**Tuning the effective hole mass of CaCN2 (R-3m) by pressure**

This section locates, by PBE calculations in VASP, the pressure for which the effective hole mass of CaCN2 (R-3m) equals 0.872 mₑ within 0.004 mₑ. Calculations are available only at 0, 2, 4, 6 and 8 GPa.

The calculation at 2 GPa, the starting point, gives 0.847 mₑ. A single run leaves the direction open, and the value is below the target. We therefore calculate at 0 GPa as well and obtain 0.874 mₑ. The target of 0.872 mₑ is thus met within the tolerance, and the search stops here.